**Screening crystals of three elements for a target maximum zone-centre phonon frequency without LO shift**

We search 8 crystals of three elements for a maximum zone-centre phonon frequency without LO shift of 281.9 cm⁻¹, within 20.0 cm⁻¹, running LDA in GPAW 26.7.0 on a single candidate at each step. For each candidate, earlier calculations supply the mean nearest-neighbour distance, shown in the table that follows.

| candidate | mean nearest-neighbour distance (Å) |
|---|---|
| BPO4 (I-4) | 1.468 |
| GaIn2Sb3 (Imm2) | 2.674 |
| YZnPb (half-Heusler) | 2.835 |
| BaLiAs (P6_3/mmc) | 2.883 |
| ZnHgO2 (R3m) | 1.974 |
| Li2InCd (F-43m) | 2.830 |
| Ga2SeS (R3m) | 2.386 |
| HfSiSe (P4/nmm) | 2.642 |

For crystals of three elements, earlier results indicate that the mean nearest-neighbour distance and the maximum zone-centre phonon frequency without LO shift mostly move in opposite directions. The search therefore picks candidates by their mean nearest-neighbour distance.

We start with YZnPb, which gives 183.0 cm⁻¹.

Since the value is too low, the next choice is GaIn2Sb3, with a smaller mean nearest-neighbour distance of 2.674 Å. The calculation returns 212.5 cm⁻¹.

The last two results suggest, by a linear estimate, a mean nearest-neighbour distance of about 2.295 Å, so the next candidate is Ga2SeS (2.386 Å). Its result is 346.6 cm⁻¹.

Joining the last two results by a straight line gives a mean nearest-neighbour distance of roughly 2.525 Å. We take HfSiSe (2.642 Å), the nearest candidate left, and obtain 338.7 cm⁻¹.

The search closes without a result after four runs. To reach 281.9 cm⁻¹, the crystal needs mean nearest-neighbour distance between 2.642 Å and 2.674 Å, according to the results so far and the search rule. The untried candidates all fall outside that range. Of the computed crystals, HfSiSe gives the closest value, 338.7 cm⁻¹.